# Matching a required formation energy within a set of crystals of three elements

Here is a search problem. Which of these 13 crystals of three elements has a formation energy of −2.16 eV/atom to within 0.10 eV/atom? We answer it with VASP at the HSE06 level, one candidate after another. The table below gives the mean atomic mass of each candidate, which is known beforehand.

| candidate | mean atomic mass (u) |
|---|---|
| NbTlF8 (Amm2) | 44.93 |
| NaBF4 (Cmcm) | 18.30 |
| Hg3PbTe4 (P-43m) | 164.92 |
| GaBN2 (R3m) | 27.14 |
| AgAsSe2 (R3m) | 85.18 |
| AlAuS2 (P3m1) | 72.02 |
| CaSiAs2 (I-42d) | 54.50 |
| Ga4SbAs3 (Cmc2_1) | 78.18 |
| K7LiO4 (P-43m) | 28.72 |
| VAgO3 (R-3) | 41.36 |
| AgSbS (Pnma) | 87.23 |
| Mg2TeS (Cm) | 52.07 |
| Ca6SeS5 (P-62m) | 39.98 |

Among crystals of three elements, a higher mean atomic mass has mostly gone with a higher formation energy in earlier results, which tells us where to look. The first candidate is AgAsSe2. Its formation energy comes out as −0.05 eV/atom. Since the result exceeds the target, the next candidate has a lower mean atomic mass. This is NaBF4 (18.30 u), which gives −3.09 eV/atom. Drawing a straight line through the last two points, we expect the target near a mean atomic mass of 38.76 u. The closest candidate left is Ca6SeS5, at 39.98 u. Its result is −2.19 eV/atom. That matches the target of −2.16 eV/atom, so the search ends with this crystal.